# Reaching a set lattice parameter c in TiSiGe (P2) by varying the pressure

The question is which pressure gives TiSiGe (P2) a lattice parameter c of 4.96 Å, to within 0.01 Å. I answered it with PET-OMat-S calculations in UPET. Runs are only available at 0, 4, 8 and 12 GPa.

A first run at 12 GPa gives 4.89 Å. Pressure usually shortens the lattice parameters. With the current value too low, that points to 8 GPa, and the run there gives 4.92 Å. Drawing a straight line through the last two results gives about 2.7 GPa. At 4 GPa, the closest setting, the result is 4.96 Å. That meets the target of 4.96 Å within the tolerance, so no further runs are needed.